# Screening crystals that contain lithium by mean nearest-neighbour distance

The question is which of 11 crystals that contain lithium has a mean nearest-neighbour distance of 2.1902 Å, within 0.0400 Å. I calculated the mean nearest-neighbour distance one candidate at a time with PBE in the unnamed code. The mean atomic mass is already known for every candidate, as listed below.

```
candidate,structure,mean atomic mass (u)
Rb2LiAu3,P-3m1,128.1
Li3AgBrCl3,I4mm,39.4
Li2CdPt,F-43m,80.3
NaLi3C2O6,C2/m,13.7
Na3LiFe4O8,P1,26.7
Na2LiBi3S6,C2/m,72.7
Cs2LiMoF6,Fm-3m,48.3
LiZnAs,half-Heusler,49.1
SrLiN,P4_2/mmc,36.2
LiYTe2,R3m,87.8
LiI,wurtzite,66.9
```

Among crystals that contain lithium, a higher mean atomic mass has mostly gone with a larger mean nearest-neighbour distance in earlier results. I relied on that when picking candidates.

The first candidate is Cs2LiMoF6, and its mean nearest-neighbour distance comes out as 2.3164 Å. Since the value is too high, the next choice is Li3AgBrCl3, whose mean atomic mass is lower at 39.4 u. The result is 2.5171 Å. That result for Li3AgBrCl3 goes against the trend, so the mean atomic mass alone doesn't decide it. I continued from this point. With the value too high, the next candidate is NaLi3C2O6, with a lower mean atomic mass (13.7 u). It yields 1.5553 Å. A linear estimate from the last two results gives a mean atomic mass of roughly 30.7 u, so I went with Na3LiFe4O8 (26.7 u), the closest left, and got 1.9519 Å. Linearly, the last two results point to a mean atomic mass of about 34.5 u. The nearest remaining crystal is SrLiN with 36.2 u. It comes out at 2.1902 Å. This crystal is the one I was searching for.